### Work function of sheets that contain niobium: locating a target value

Problem: which of 12 sheets that contain niobium has a work function of 5.519 eV, within 0.060 eV? The work function is calculated with PBE+D3(BJ) in VASP, one candidate at a time. Earlier calculations give the mean nearest-neighbour distance for each candidate, as listed below.

| candidate | form | mean nearest-neighbour distance (Å) |
|---|---|---|
| NbSe2 | turned 180°, Se over Se | 2.60 |
| NbMoS4 | 3 layers | 2.42 |
| NbW2S6 | single layer | 2.42 |
| NbWSeS3 | 2 layers | 2.44 |
| ScNbTe2Se2 | single layer | 2.68 |
| NbSbTe4 | 2 layers | 2.88 |
| Nb2CS2 | 2 layers | 2.33 |
| Nb2PdS6 | 2 layers | 2.40 |
| NbVS4 | 2 layers | 2.39 |
| HfNbS4 | 3 layers | 2.49 |
| Nb3Cl8 | single layer | 2.48 |
| NbMoSe4 | 2 layers | 2.55 |

Among sheets that contain niobium, a larger mean nearest-neighbour distance has mostly gone with a smaller work function in earlier results. The search uses this as a guide. First candidate: Nb2PdS6, with 5.617 eV. Too high. Next is a crystal with a larger mean nearest-neighbour distance, namely NbMoS4 (2.42 Å), which gives 6.049 eV. Against expectation, NbMoS4 moved the result away from the target. The mean nearest-neighbour distance alone does not determine the outcome. The search goes on. Since the value exceeds the target, we move to a larger mean nearest-neighbour distance and take NbMoSe4, whose mean nearest-neighbour distance is 2.55 Å. The result is 5.503 eV. The result is within the tolerance, so this is the crystal that was looked for.